At which share of O replaced by N does the gap between filled and empty levels of Cs2BiSbO4 (C2) reach 2.279 eV, within 0.100 eV? We answer this with PBEsol calculations in VASP. Before these calculations, all structures were relaxed with PBE. Keep in mind that runs exist for 0, 6.25, 12.5 and 25 % only.

At 12.5 %, the first calculation gives 0.338 eV. That is too low. One run does not show which way to go, so the second run is at 0 %. It gives 2.209 eV. We are within the tolerance now, so the search stops here after two runs.